Among 11 crystals of space group P2/m, we look for one with a minimum direct gap of 5.7 eV within 0.2 eV, calculating candidates one at a time with G0W0@PBE in VASP 6.6.1. Before the calculations, each structure was relaxed with PBE+D3(BJ). The known mean atomic mass of the candidates is as follows:

| candidate | mean atomic mass (u) |
|---|---|
| ZrPtSe2S2 | 84.7 |
| CaZnCl4 | 41.2 |
| ZnCdCl4 | 53.3 |
| PtSnSe2S2 | 89.3 |
| PtSnS4 | 73.7 |
| ZrHf2TiS8 | 62.7 |
| Hf2PtSnS8 | 77.3 |
| HfPtSe2S2 | 99.3 |
| BiSbTeSe2 | 123.3 |
| MgZnH4O4 | 15.8 |
| TiPtS4 | 61.9 |

For crystals of space group P2/m, earlier results indicate that the minimum direct gap is mostly smaller where the mean atomic mass is higher. This guides the choice. We start with HfPtSe2S2, whose minimum direct gap comes out as 1.4 eV. A lower mean atomic mass should raise the result, so CaZnCl4 (41.2 u) is calculated next, giving 6.2 eV. From the last two results, a straight line suggests a mean atomic mass of about 47.3 u. ZnCdCl4, with 53.3 u, is nearest among the rest and gives 5.6 eV. It is thus the crystal sought, identified after three runs.